At which biaxial strain in the (001) plane does the density of YSc2InN4 (P4mm) reach 5.90 g/cm³, within 0.01 g/cm³? We answer this with PBEsol calculations in VASP. The settings available for the runs are -2.25, -1.5, -0.75 and 0 %, and no others.

The search opens with a run at −2.25 %, which gives 5.98 g/cm³. So far the result is too high. We know that stretching a crystal usually lowers its density, so the next run uses −1.5 %. It gives 5.95 g/cm³. From the last two runs, a linear estimate points to −0.25 %. Rounding to the nearest available setting, we run at 0 % and obtain 5.85 g/cm³. Following a straight line through the two latest results, the target should lie near −0.75 %. The run at −0.75 %, the nearest setting, gives 5.90 g/cm³. That is within the tolerance, and the search ends after four runs.

For reference, here are all the runs from this search, in the order they were carried out:

| strain (%) | density (g/cm³) |
|---|---|
| −2.25 | 5.98 |
| −1.5 | 5.95 |
| 0 | 5.85 |
| −0.75 | 5.90 |